The goal is a formation energy of -1.14 eV/atom, within 0.04 eV/atom, found among 11 crystals of space group Cm that contain sulfur. The formation energy of each candidate is calculated in turn with MACE-MPA-0 in MACE. The mean atomic mass of each candidate is known in advance and listed here.

```
candidate,mean atomic mass (u)
GeBi2Te2S2,116
ZnCd2Se2S,80
ZrHf2SiS8,61
K2Pt4Se3S3,99
Ag2Sb2Te3S3,94
In4Se2SI,97
Hg3SeS2,124
Zr5Se3S,81
ZnHg3Se2S2,111
Ta3Se2S2,109
LaScTa2S8,67
```

Earlier results for crystals of space group Cm that contain sulfur show that those with a higher mean atomic mass mostly have a higher formation energy. We use this to choose the next candidate. First up is In4Se2SI, with a formation energy of -0.39 eV/atom. The last result sits above the target. Next comes ZrHf2SiS8, with its lower mean atomic mass of 61 u, and it gives -1.12 eV/atom. That fits the target of -1.14 eV/atom. The crystal is found after two runs.